We search 9 crystals that contain hydrogen for one with a density of 3.3 g/cm³, within 0.1 g/cm³, and calculate each candidate in turn with PBE in the unnamed code. The known mean atomic mass of every candidate appears in the following table.

\begin{tabular}{lrr}
\hline
candidate & structure & mean atomic mass (u) \\
\hline
CaH & P4/mmm & 20.54 \\
InHgH3 & P6\_3/mmc & 63.69 \\
CaCuH2 & P4/mmm & 26.41 \\
BaRhH6 & Fm-3m & 30.79 \\
Ti4H & P4mm & 38.50 \\
Mg2H3 & R-3c & 10.33 \\
Al3H2 & R-3m & 16.59 \\
BeH2 & Im-3m & 3.68 \\
HfH6 & P4/m & 26.36 \\
\hline
\end{tabular}

Earlier results for crystals that contain hydrogen suggest a rule of thumb. If the mean atomic mass is higher, the density is mostly higher as well, and this steers the search.

1. We begin with InHgH3 and obtain a density of 4.3 g/cm³.
2. The result is too high. Next comes Ti4H, whose mean atomic mass is lower at 38.50 u, and it yields 3.3 g/cm³.

This is the crystal we look for, and no further candidates are needed.